At which pressure does the density of InCuSe2 (P-4m2) come to 5.961 g/cm³, within 0.009 g/cm³? I used PBEsol calculations in ABINIT 10.8.3 to find out. The answer has to come from runs at 0, 0.5, 1, 1.5 and 2 GPa, as I cannot run at any other setting.

My first run was at 0 GPa, and the result is 5.783 g/cm³. The current value is too low. From physics, pressure raises the density. The next setting is therefore 0.5 GPa, and there the value is 5.827 g/cm³. A straight line through the last two runs reaches the target at about 2.02 GPa. The nearest setting available is 2 GPa, which gives 5.955 g/cm³. This is within the tolerance, so I ended the search here.